## Candidates for a target band gap among crystals that contain nitrogen

Which of 11 crystals that contain nitrogen has a band gap of 2.65 eV within 0.10 eV? Candidates are calculated one at a time with PBEsol in GPAW with local orbitals. The table below gives the mean atomic mass of every candidate, which is known beforehand.

```json
[
  {"candidate": "InB2SbN2 (Cm)", "mean atomic mass (u)": 47.70},
  {"candidate": "TaN (NiAs type)", "mean atomic mass (u)": 97.48},
  {"candidate": "Si3Ge2SnN8 (Pm)", "mean atomic mass (u)": 32.88},
  {"candidate": "Si2CN4 (P2_1/m)", "mean atomic mass (u)": 17.74},
  {"candidate": "Ti2INF2 (Pmmm)", "mean atomic mass (u)": 45.77},
  {"candidate": "Ti2NClF2 (Pmmm)", "mean atomic mass (u)": 30.53},
  {"candidate": "ZnGeN2 (Pna2_1)", "mean atomic mass (u)": 41.51},
  {"candidate": "Hf4CN (I-4m2)", "mean atomic mass (u)": 123.33},
  {"candidate": "Ti2BrNF2 (Pmmm)", "mean atomic mass (u)": 37.94},
  {"candidate": "AlNO4 (P3_221)", "mean atomic mass (u)": 17.50},
  {"candidate": "HfSi4GeN8 (Pm)", "mean atomic mass (u)": 33.97}
]
```

Within crystals that contain nitrogen, earlier results link a higher mean atomic mass to a smaller band gap in most cases. The selection relies on this.

1. Candidate 1: AlNO4. Result: 5.42 eV.
2. To bring the value down, a crystal with a higher mean atomic mass is taken: InB2SbN2, at 47.70 u. Its result is 0.29 eV.
3. Joining the last two results by a straight line gives a mean atomic mass of roughly 33.81 u for the target. The closest candidate left is HfSi4GeN8, with 33.97 u. It gives 2.65 eV.

This is the crystal sought, and the search ends.